### Finding the biaxial strain in the (001) plane at which AlAs (zinc blende) reaches a target minimum direct gap

We look for the biaxial strain in the (001) plane at which AlAs (zinc blende) has a minimum direct gap of 2.01 eV. A difference of 0.02 eV is allowed. The runs use PBEsol in GPAW 26.7.0 with local orbitals. The structures used here come from an earlier relaxation with r2SCAN. The choice is limited to -1.5, -0.75, 0, +0.75 and +1.5 %. A run at a setting in between is not possible.

We start at 0 %. The result is 1.92 eV. We are below the target. To find the direction, we also run at +1.5 %. This gives 1.70 eV. The linear estimate from the last two runs is about -0.61 %. The closest setting we can use is -0.75 %. There the result is 1.96 eV. A linear estimate puts the target at about -1.18 %. We choose the nearest setting, -1.5 %. The run gives 2.00 eV. This meets the target. The search is over after four runs.